Adjusting biaxial strain in the (001) plane to reach a target strain normal to the plane in ZrTi2Pb3O9 (Pmm2)

At which biaxial strain in the (001) plane does ZrTi2Pb3O9 (Pmm2) have a strain normal to the plane of 1.020 %, to within 0.200 %? Calculations with PET-MAD-S 1.6 in UPET 0.3.1 are used to answer this. The available settings are -1, -0.5, +0.5 and +1 %, and runs at settings in between are not possible.

The first run, at −1 %, gives 1.976 %. Our value at this stage is too high, and a crystal that is stretched in a plane usually gets thinner across it. The next setting is therefore +0.5 %, with a result of −0.809 %. From the last two runs, a straight line puts the target at about −0.49 %. Closest to that is −0.5 %, with a result of 0.935 %. The search is complete after three runs, since the value meets the tolerance.

All of the runs mentioned above appear in the following table, in the order they were carried out.

\begin{tabular}{lr}
\hline
strain (\%) & normal strain (\%) \\
\hline
-1 & 1.976 \\
0.5 & -0.809 \\
-0.5 & 0.935 \\
\hline
\end{tabular}